Runs with PBE+D3(BJ) in VASP 6.6.1 were used to locate the share of Te replaced by S at which the lattice parameter b of BiSbTe3 (R3m) equals 4.126 Å to within 0.020 Å. Only 0, 33.3, 50, 83.3 and 100 % are available as settings for the runs.

I started at 100 %, which gives 3.945 Å. The first result, taken at the outermost setting, was under the target. The search can only move one way from there, so 50 % followed, giving 4.137 Å.

That meets the target within the tolerance, and the search ends there. The runs, interpolated, place exactly 4.126 Å at around 52.9 %.